## A target elastic constant C13 among crystals of space group I4mm

The aim is to find, among 12 crystals of space group I4mm, one with an elastic constant C13 of 133 GPa, within 2 GPa. Candidates are calculated one after another with PET-OMat-S in UPET 0.3.1.

The table below gives the volume per atom of every candidate, taken from earlier calculations.

\begin{tabular}{lr}
\hline
candidate & volume per atom (Å³) \\
\hline
LuVHg & 21.4 \\
Cu2AuPdSn2 & 18.0 \\
Ti2NbCN2 & 10.4 \\
LaNiPtSi2 & 17.6 \\
ZrHfGa6 & 17.4 \\
Hf2Ti2VN5 & 10.5 \\
CeNi2SiGe & 16.1 \\
NaPtGe3 & 20.5 \\
SrPtSi3 & 18.8 \\
NbNiWSi6 & 13.7 \\
Hf4Ti3C3N4 & 11.3 \\
LaNi2SiSn & 18.6 \\
\hline
\end{tabular}

Among crystals of space group I4mm, a larger volume per atom mostly goes with a lower elastic constant C13, according to earlier results. The search uses this as a guide.

1. The first candidate is NbNiWSi6. Its elastic constant C13 comes out as 86 GPa.
2. Since the value is too low, Ti2NbCN2 is chosen next for its smaller volume per atom, 10.4 Å³. It gives 134 GPa.

This crystal is the one that was looked for, and the search ends after two runs.